Here we ask which of 9 films that contain titanium comes within 0.02 states/eV per atom of a density of states near the Fermi level of 0.74 states/eV per atom. Calculations with PBE in VASP are run for one candidate after another. From earlier calculations, we already know the mean nearest-neighbour distance of each candidate. The table below lists these values.

| candidate | crystal structure | film | mean nearest-neighbour distance (Å) |
|---|---|---|---|
| TiMoP2(010) | Imm2 | 5.0 Å | 2.40 |
| HfTiN(010) | Cmmm | 7.5 Å | 2.13 |
| ZrTi4N5(001) | Immm | 15.3 Å | 2.08 |
| Ti2TaN3(110) | – | 9 Å, Ta at the surface | 2.10 |
| TiNbSi2(010) | Immm | 4.5 Å | 2.59 |
| Ti4Al2CN(10-10) | P-3m1 | 10.5 Å | 2.24 |
| LiTiO2(110) | P4/mmm | 4.2 Å | 1.99 |
| TiAgPd2(100) | Pmmn | 6.9 Å | 2.69 |
| TiS(11-20) | WC type | 8.2 Å | 2.43 |

Among films that contain titanium, a larger mean nearest-neighbour distance usually goes with a higher density of states near the Fermi level, according to earlier results. This helps us decide which candidate to try next.

The search opens with Ti2TaN3(110), whose calculated density of states near the Fermi level is 0.48 states/eV per atom.

The value lies below the target, so we turn to TiS(11-20), whose mean nearest-neighbour distance of 2.43 Å is larger. It comes out at 0.89 states/eV per atom.

Drawing a straight line through the last two results, we expect the target near a mean nearest-neighbour distance of 2.31 Å. The closest remaining candidate is Ti4Al2CN(10-10), at 2.24 Å, which gives 0.74 states/eV per atom.

That makes this crystal the one we wanted, and the search is done.